The share of Zn replaced by Cd at which Zn3WN4 (Pmn2_1) reaches the wanted mean nearest-neighbour distance

The question was at which share of Zn replaced by Cd the mean nearest-neighbour distance of Zn3WN4 (Pmn2_1) reaches 1.9466 Å, to within 0.0040 Å. I've tried to answer it with PET-OMat-S calculations in UPET. The set-up only allows runs at 0, 16.7, 66.7, 83.3 and 100 %, so I can't check any intermediate values.

To begin with I did a run at 66.7 % and got 2.0057 Å. That is above the target. To see which way the value moves, a second run was needed, and at 100 % it gave 2.0333 Å. The result got worse rather than better, so I tried the opposite direction with a run at 16.7 %, which gave 1.9611 Å. The last step helped but fell short, so the next run went further, to 0 %. The result was 1.9469 Å. That falls within the tolerance, so no further runs were needed.